Target: density of ZrNbPb2O6 (P4/mmm) equal to 8.34 g/cm³, tolerance 0.01 g/cm³. Variable: strain along [110] under uniaxial stress. Method: PBEsol. Program: Quantum ESPRESSO 7.5. Runs are available only at the following settings: -1.5, 0, +1.5 and +3 %.

The first run is made at 0 % and gives 8.42 g/cm³. As stretching a crystal usually lowers its density, a value that is too high indicates on which side to continue. The next run uses +1.5 % and yields 8.38 g/cm³.

Assuming a linear dependence between the last two runs gives +3.0 %. The closest setting available, +3 %, yields 8.35 g/cm³. The result agrees with the target of 8.34 g/cm³ within the tolerance. The search is complete after three runs.